Here we have 11 crystals of four elements, and we want the one whose longitudinal speed of sound is 8.237 km/s, give or take 0.200 km/s. The longitudinal speed of sound of each candidate gets calculated with LDA in Quantum ESPRESSO, one after the other.

Each candidate comes with a known mean atomic mass:

| candidate | structure | mean atomic mass (u) |
|---|---|---|
| HfBN2Cl | I-4m2 | 50.55 |
| Zn4TeSe2S | Amm2 | 72.39 |
| Ca2SiGeO6 | Fm-3m | 27.69 |
| Y2ScAlN4 | Cmmm | 38.22 |
| ZnCd2HgS4 | P-4m2 | 77.38 |
| BaScO2F | P4/mmm | 46.66 |
| ZnCd2Te2Se | P3m1 | 104.06 |
| BaGaO2F | P4/mmm | 51.61 |
| SiGeSe2S2 | C2 | 53.80 |
| BaSrTi2O6 | Fm-3m | 41.67 |
| Al3GaIn2N6 | P3m1 | 38.70 |

We can lean on earlier results here. For crystals of four elements, a higher mean atomic mass mostly comes with a lower longitudinal speed of sound. First up is SiGeSe2S2, at 3.518 km/s. This undershoots. The search turns to Ca2SiGeO6, whose mean atomic mass is lower at 27.69 u. The result is 9.427 km/s. Drawing a straight line through these two points, the target falls near a mean atomic mass of 32.95 u. Closest among the remaining crystals is Y2ScAlN4 (38.22 u), which gives 8.280 km/s. Here we have it: this crystal is the one we wanted.